The aim is to find, among 11 crystals that contain gallium, one with a bulk modulus of 63.64 GPa, within 6.00 GPa. Candidates are calculated one at a time with r2SCAN in the unnamed code.

From earlier calculations, the volume per atom is known for every candidate:

```
candidate  structure  volume per atom (Å³)
GaIn2P3         P3m1                23.913
GaIn2As3        P3m1                26.593
AlGaBi2         P3m1                32.171
Ga6PN5          P31m                12.608
Sc3GaN4         R-3m                10.868
AlGaCo2      Heusler                11.362
GaCuO2          R-3m                10.887
AlGaAu2O4       R-3m                11.575
Ga3InSb4        Amm2                30.433
LaGa3Rh         I4mm                19.754
MnGaCo2      Heusler                11.433
```

Among crystals that contain gallium, a larger volume per atom has mostly gone with a lower bulk modulus in earlier results. The search uses this as a guide.

1. For the first candidate, AlGaCo2, the result is 201.67 GPa.
2. Since the result is too high, Ga3InSb4 is chosen for its larger volume per atom (30.433 Å³). It gives 49.43 GPa.
3. From a linear estimate through the last two results, the target lies near a volume per atom of 28.653 Å³. The closest remaining candidate is GaIn2As3, at 26.593 Å³, giving 60.62 GPa.

This matches the target of 63.64 GPa within the tolerance, and after three runs the crystal sought has been found.